This section determines the strain along [100] under uniaxial stress at which the uniaxial stress of Ba2ZrNbO6 (P4/mmm) reaches -2.74 GPa, within 0.50 GPa. The question is answered by calculations with MACE-MPA-0 in MACE. Calculations can be performed only at the following settings: -2, -1, +1 and +2 %.

The search begins at +2 %, where the result is 4.40 GPa. The result so far is too high. The relation that more stretching needs more tensile stress determines the side on which the search continues, and the calculation at +1 % yields 2.31 GPa. A straight line fitted to the last two values meets the target at approximately -1.4 %. The run at -1 %, the setting closest to this estimate, returns -2.56 GPa. With this result the target of -2.74 GPa is met within the tolerance, and the search is complete.